The aim is to identify one of 11 crystals that contain aluminium with an effective electron mass of 0.317 mₑ, accurate to 0.030 mₑ, and r2SCAN calculations in VASP 6.6.1 are carried out candidate by candidate. Previous calculations have established the band gap for each candidate, and the table that follows gathers these results.

| candidate | band gap (eV) |
|---|---|
| AlGaInN3 (P6_3mc) | 1.32 |
| ScTaNbAlO8 (Cm) | 3.78 |
| Al4InSb4P (I-4) | 1.49 |
| AlGaSe3 (C2/m) | 0.79 |
| AlGa2In2As3P2 (Cm) | 1.05 |
| AlGaIn2As4 (P-42m) | 0.74 |
| Al2Ga3InN6 (R3) | 2.45 |
| Sc3Al3B2N8 (Pm) | 2.40 |
| AlGa2SbAs2 (Pm) | 0.60 |
| Al5Ga3Sb2As6 (Cm) | 1.09 |
| La2AlInO6 (R-3) | 4.90 |

Earlier results for crystals that contain aluminium show that those with a larger band gap mostly have a larger effective electron mass, and this trend guided the choice of candidates.

The first candidate is AlGaInN3, whose effective electron mass comes out as 0.172 mₑ.

Too low a result leads next to Al4InSb4P, whose band gap of 1.49 eV is larger, and the calculation gives 0.305 mₑ.

The crystal thus satisfies the requirement, and the search concluded after two runs.